For TiO2 (C2/m) we search for the pressure that gives a minimum direct gap of 3.486 eV within 0.006 eV. Each run is an r2SCAN calculation in the unnamed code. The setup allows runs at 0, 2, 4 and 6 GPa and at nothing in between.

A first calculation at 0 GPa yields 3.401 eV. The first run sat at one end of the available range and came out too low, so only settings on one side remain. The next run uses 2 GPa and gives 3.434 eV.

Fitting a straight line to the last two runs gives an estimate of about 5.2 GPa. We take 6 GPa, as close as we can get, and obtain 3.500 eV. One run at 2 GPa and one at 6 GPa enclose the target, so we try 4 GPa between them. The result is 3.468 eV. Between the neighbouring settings 4 GPa and 6 GPa the result passes through 3.486 eV, but neither run lands within the tolerance. The nearest is 6 GPa with 3.500 eV. A straight line between the two results puts the crossing at about 5.1 GPa. No setting is found.